# On the choice of thickness of a film with (001) faces for a specified mean nearest-neighbour distance in RuS2 (Pnnm)

For RuS2 (Pnnm), the thickness of a film with (001) faces is sought at which the mean nearest-neighbour distance equals 2.2597 Å within a tolerance of 0.0030 Å. The calculations use PBE in the unnamed plane-wave code. At settings other than 3.6, 9, 14.4 and 19.8 Å, no runs could be done.

The first run, at 9 Å, gives 2.2330 Å. As the value is too low and its dependence on the setting is not yet known, a second calculation is performed at 19.8 Å. It yields 2.2691 Å. The target falls between the values obtained at 9 Å and at 19.8 Å. At 14.4 Å, an intermediate setting, the result is 2.2588 Å. The result therefore agrees with the target of 2.2597 Å within the tolerance, and no further run is needed.